Which of 13 crystals of space group Imma reaches a maximum zone-centre phonon frequency without LO shift of 411.6 cm⁻¹, within 20.0 cm⁻¹? Each candidate is calculated in turn with SevenNet-l3i5 in SevenNet.

For each candidate the mean nearest-neighbour distance is known from earlier calculations and appears in the following table.

```
candidate  mean nearest-neighbour distance (Å)
TaCoIr                                    2.57
MgZnPt                                    2.68
LaYHf2O7                                  2.14
LaHfNO2                                   2.16
AlInCdO4                                  2.03
BaYO3                                     2.35
ScFeCo                                    2.54
TiMoN                                     2.08
VSbSe4                                    2.57
MnCoIr                                    2.53
CdAl2O4                                   1.90
MgZnSnO4                                  2.03
MgZnNi                                    2.57
```

Since earlier results for crystals of space group Imma mostly pair a larger mean nearest-neighbour distance with a lower maximum zone-centre phonon frequency without LO shift, the search is steered accordingly. The calculation for VSbSe4, taken first, yields 228.9 cm⁻¹. This result is too low, so a crystal with a smaller mean nearest-neighbour distance is taken next: BaYO3, with a mean nearest-neighbour distance of 2.35 Å. It gives 618.1 cm⁻¹. A linear estimate from the last two results places the target near a mean nearest-neighbour distance of 2.47 Å. The closest remaining candidate is MnCoIr (2.53 Å), which gives 423.4 cm⁻¹. The result meets the target of 411.6 cm⁻¹ within the tolerance, so this is the crystal sought.